A Debye temperature of 551.1 K, within 30.0 K, is sought among 10 crystals that contain boron. For this purpose, the candidates are calculated individually with MACE at the MACE-MPA-0 level. Earlier calculations provide the volume per atom of every candidate, as summarised in the table below.

| candidate | structure | volume per atom (Å³) |
|---|---|---|
| Al3BSb2As2 | Amm2 | 23.496 |
| Al2BSb2As | Cm | 23.474 |
| Fe2Co21B6 | Fm-3m | 9.809 |
| MnCrB8 | C2/m | 7.463 |
| AlGaB2O6 | R-3 | 8.599 |
| Hf8BN3O4 | R-3m | 12.035 |
| MnCo2Ni4PtB8 | Cm | 8.304 |
| B6Sb | R-3m | 10.600 |
| MnB2 | P6/mmm | 7.145 |
| Cr4BC | I422 | 8.940 |

For crystals that contain boron, a larger volume per atom has been found in earlier results to go mostly with a lower Debye temperature, and the selection was guided accordingly.

A first calculation is performed for Al2BSb2As and yields a Debye temperature of 289.0 K. This result is too low, so a crystal with a smaller volume per atom is taken next: Hf8BN3O4, with a volume per atom of 12.035 Å³. It gives 376.6 K. As the value falls short of the target, a candidate with a smaller volume per atom is chosen, namely MnCo2Ni4PtB8 (8.304 Å³), which yields 526.2 K. This is within the tolerance of the target, 551.1 K, and this crystal is therefore identified as the one sought. The search ended after three runs.